## Candidates among crystals of space group C2/m with a prescribed volume per atom

To find a crystal with a volume per atom of 14.5 Å³ (tolerance 0.4 Å³) among 10 crystals of space group C2/m, we calculated candidates individually with LDA in SIESTA. The mean atomic mass of each candidate is already known and listed below.

```json
[
  {"candidate": "PdBi2S6", "mean atomic mass (u)": 79.64},
  {"candidate": "MgGeO3", "mean atomic mass (u)": 28.99},
  {"candidate": "B3PN2", "mean atomic mass (u)": 15.24},
  {"candidate": "Zn2GeSnO6", "mean atomic mass (u)": 41.81},
  {"candidate": "Mg5ZnO6", "mean atomic mass (u)": 23.57},
  {"candidate": "PdSb2S6", "mean atomic mass (u)": 60.26},
  {"candidate": "PtSn3S8", "mean atomic mass (u)": 67.31},
  {"candidate": "PdAs2S6", "mean atomic mass (u)": 49.85},
  {"candidate": "Mo2Se3S", "mean atomic mass (u)": 76.81},
  {"candidate": "Hf4ZnSn", "mean atomic mass (u)": 149.68}
]
```

Guided by earlier results for crystals of space group C2/m, candidates were chosen on the basis that a higher mean atomic mass mostly goes with a larger volume per atom among them.

Starting with Mg5ZnO6, we obtain a volume per atom of 9.2 Å³. Next, PdSb2S6 was chosen for its higher mean atomic mass of 60.26 u, since the previous value was too low. It yields 20.5 Å³. Following the linear estimate of about 40.78 u for the mean atomic mass, the next candidate was Zn2GeSnO6 (41.81 u), which yields 11.2 Å³. From the last two results, a straight line meets the target at a mean atomic mass of roughly 48.36 u. Among those left, PdAs2S6 is nearest with 49.85 u, and its result is 18.8 Å³. With the results in hand and the search rule applied, the wanted crystal is expected to have a mean atomic mass between 41.81 u and 49.85 u. Among the candidates not yet tried, none lies in that range, and the search therefore ends here. The closest value was found for Zn2GeSnO6, namely 11.2 Å³.